Which of 10 crystals of space group P3m1 has a mean nearest-neighbour distance of 2.51 Å, within 0.02 Å? I calculate the mean nearest-neighbour distance candidate by candidate with LDA in VASP. Known beforehand is the mean atomic mass of each candidate, as listed here:

| candidate | mean atomic mass (u) |
|---|---|
| AlIn3As4 | 83.9 |
| ZnCdSe2 | 83.9 |
| ScGaN2 | 35.7 |
| Si3Sn2C | 55.6 |
| Al4TeSe2S | 53.2 |
| Al3InN4 | 31.5 |
| Al4Se3S | 47.1 |
| Ga3In2BSb6 | 98.3 |
| Al2SbAs | 62.7 |
| Ga2CO | 41.9 |

In earlier results for crystals of space group P3m1, the ones with a higher mean atomic mass have mostly shown a larger mean nearest-neighbour distance. This guides which candidate I try next.

I begin with Al4Se3S and obtain a mean nearest-neighbour distance of 2.40 Å.

Too low. The next candidate has a higher mean atomic mass: Si3Sn2C (55.6 u). The result is 2.25 Å.

With Si3Sn2C, the value moved away from the target. This shows that the mean atomic mass is not the only thing that counts. I continue. With the result below the target, I go to a higher mean atomic mass and calculate AlIn3As4 (83.9 u). It gives 2.55 Å.

Since the result exceeds the target, I choose Al2SbAs, with a lower mean atomic mass of 62.7 u. It yields 2.52 Å.

With this crystal the target is met, and I end the search after four runs.